Problem: which of 12 crystals of space group Pnma has a density of 5.7 g/cm³, to within 0.2 g/cm³? We calculate the density with PBE in the unnamed code, one candidate at a time. The mean atomic mass is already known for every candidate and is listed below.

```
candidate  mean atomic mass (u)
AlN                        20.5
TiSi                       38.0
GaN                        41.9
BaZrS3                     64.9
SiO                        22.0
Ge                         72.6
BN                         12.4
PbF2                       81.7
Hf3H                      134.1
SnSe                       98.8
Rb                         85.5
Be2Se                      32.3
```

For crystals of space group Pnma, earlier results suggest a simple rule: a higher mean atomic mass usually means a higher density. We let this rule steer the search.

We start with TiSi and obtain 4.2 g/cm³. The result is below target, so BaZrS3, with a higher mean atomic mass of 64.9 u, is next. It gives 4.3 g/cm³. As the value falls short of the target, the next candidate is chosen with a higher mean atomic mass. This is Rb (85.5 u), which yields 1.5 g/cm³. For Rb the rule of thumb fails, since its result lies further from the target. Other factors besides the mean atomic mass matter, and the search continues. With the value too low, the next choice is Hf3H, which has a higher mean atomic mass of 134.1 u and gives 12.6 g/cm³. Fitting a straight line to the last two results points to a mean atomic mass of about 103.9 u. The nearest candidate left is SnSe with 98.8 u, and we find 5.8 g/cm³. That makes it the crystal we set out to find.